**The biaxial strain in the (010) plane at which IrRu3O8 (Cmmm) reaches a target volume per atom**

The aim was to find the biaxial strain in the (010) plane that brings the volume per atom of IrRu3O8 (Cmmm) to 10.82 Å³, within 0.03 Å³. The calculations used PBE in CP2K 2026.2. No setting other than -2, -1, 0, +1 and +2 % is accessible to the calculations.

A first calculation at 0 % yielded 10.76 Å³.

So far the result is too low. It is known that stretching a crystal usually gives it more volume. The search therefore moves to +1 %. There the value is 10.92 Å³.

The search ends without a suitable setting. The neighbouring settings 0 % and +1 % bracket the target of 10.82 Å³. Both results lie outside the tolerance. The nearer result is 10.76 Å³, obtained at 0 %. Linear interpolation places the target at about +0.4 %.